For Mg3Zn3SeS5 (P3m1), the question is which strain along [11-20] under uniaxial stress brings the minimum direct gap to 1.677 eV, within 0.005 eV. This is answered by calculations with PBE in VASP 6.6.1. Runs are limited to -2.25, -1.5, -0.75 and 0 %, and no intermediate settings are available.

At 0 %, the starting point, the result is 1.736 eV.

At the extreme setting used first, the value was too high. Settings on one side are therefore the only ones left, and -0.75 % was tried next. It gave 1.708 eV.

A straight line through the last two runs reaches the target at about -1.58 %. The nearest available setting is -1.5 %, which gives 1.677 eV.

The deviation from the target is now within the tolerance. In all, three runs were made.

The following table collects all of these runs in the sequence in which they were performed.

```
strain (%),minimum direct gap (eV)
0,1.736
-0.75,1.708
-1.5,1.677
```